# Identifying a crystal with a prescribed work function among films that contain germanium

We searched among 10 films that contain germanium for one with a work function of 4.173 eV, within 0.030 eV, calculating the work function with LDA in GPAW 26.7.0 for one candidate at a time. The candidates and their mean nearest-neighbour distance, taken from earlier calculations, are summarised in the following table.

| candidate | crystal structure | film | mean nearest-neighbour distance (Å) |
|---|---|---|---|
| W3Si4Ge2(100) | – | 12 Å, Si at the surface | 2.51 |
| TiTaSi2Ge2(110) | F222 | 8.4 Å | 2.53 |
| Lu2Hf3Ge10(001) | – | 9 Å, Lu at the surface | 2.62 |
| Si2GeC(11-20) | R3m | 8.3 Å | 2.00 |
| WSiGe(001) | Cmcm | 6.9 Å | 2.52 |
| ZrPt4Si2Ge(100) | – | 7 Å, Zr at the surface | 2.43 |
| ScRuGe(10-10) | P-62m | 11.9 Å | 2.54 |
| TaW3Si3Ge2(100) | – | 12 Å, Ta at the surface | 2.53 |
| TiTaGe2(010) | Amm2 | 6.0 Å | 2.58 |
| NiPtGe2(100) | Pmn2_1 | 7.1 Å | 2.36 |

Since earlier results for films that contain germanium show that a smaller work function is mostly found where the mean nearest-neighbour distance is larger, the search was directed accordingly.

The initial calculation, for NiPtGe2(100), gives 4.960 eV. As the value lies above the target, the search continued with Lu2Hf3Ge10(001), which has a larger mean nearest-neighbour distance of 2.62 Å and gives 4.083 eV. Going by a linear estimate through the last two results, the target lies at a mean nearest-neighbour distance near 2.59 Å. Among the remaining crystals, TiTaGe2(010) is closest with 2.58 Å, and it gives 4.080 eV. The result for TiTaGe2(010) did not follow the expected trend and moved away from the target, a reminder that the mean nearest-neighbour distance is not all that matters. The search went on from there. As the value lies below the target, the search continued with TiTaSi2Ge2(110), which has a smaller mean nearest-neighbour distance of 2.53 Å and gives 4.437 eV. A straight line through the last two results puts the target at a mean nearest-neighbour distance of about 2.57 Å. Of those left, ScRuGe(10-10) comes nearest (2.54 Å), and it gives 4.165 eV. Its value matches the target of 4.173 eV within the tolerance, so this is the crystal that was sought.